## Screening crystals that contain beryllium by Grüneisen parameter

The task is to find which of 12 crystals that contain beryllium has a Grüneisen parameter of 0.85, within 0.05. The Grüneisen parameter is calculated with PBEsol in VASP 6.6.1, one candidate at a time.

Earlier calculations give the shear modulus of every candidate. These values are collected in the following table.

| candidate | structure | shear modulus (GPa) |
|---|---|---|
| BeCd2Se3 | I-4m2 | 20.83 |
| BeAl2Rh3 | P-3m1 | 119.51 |
| ZnBeS2 | P3m1 | 44.36 |
| TiBeSi | P6_3/mmc | 109.41 |
| ZrBeSi | P6_3/mmc | 122.57 |
| BeHg3Te4 | P-43m | 17.57 |
| HfBeSi | P6_3/mmc | 125.83 |
| BeCd2Te2S | I-4m2 | 21.04 |
| BeSe | zinc blende | 53.68 |
| Ti2BeRu | P4/mmm | 87.49 |
| HfBe | CsCl type | 73.38 |
| BePd2 | I4/mmm | 76.34 |

In earlier results for crystals that contain beryllium, the crystals whose shear modulus is higher mostly have a Grüneisen parameter that is larger. This trend guides the choice.

1. First we calculate HfBeSi, which gives 1.37.
2. This is too high, so the next candidate should have a lower shear modulus: BePd2, with a shear modulus of 76.34 GPa. It gives 2.03.
3. Against expectation, BePd2 ends up further from the target. The shear modulus is a guide, not a law, and the search continues. Since the value is too high, the next candidate is BeHg3Te4, with a lower shear modulus of 17.57 GPa. Its result is 0.78.
4. By a linear estimate the target should lie at a shear modulus of about 20.86 GPa. No remaining candidate is closer than BeCd2Se3, at 20.83 GPa, and its result is 0.65.
5. With BeCd2Se3 the value moved the wrong way. The shear modulus guides the search, but it does not decide everything, and we carry on. Since the value is too low, the next candidate is ZnBeS2, with a higher shear modulus of 44.36 GPa. Its result is 0.82.

This crystal is therefore the one we were looking for.